Pressure needed for a given maximum zone-centre phonon frequency without LO shift in Rh2S3 (R-3c)

Runs with r2SCAN in GPAW 26.7.0 are used to find the pressure at which Rh2S3 (R-3c) reaches a maximum zone-centre phonon frequency without LO shift of 448.39 cm⁻¹. A deviation of up to 1.00 cm⁻¹ is accepted. We can run at 0, 1.5, 3 and 6 GPa. No other settings are possible.

A run at 1.5 GPa comes first. It gives 426.84 cm⁻¹. This lies below the target. A second run at 6 GPa should show which way to go. It yields 448.30 cm⁻¹. That is within the tolerance. The search ends at 6 GPa, with 448.30 cm⁻¹, after two runs.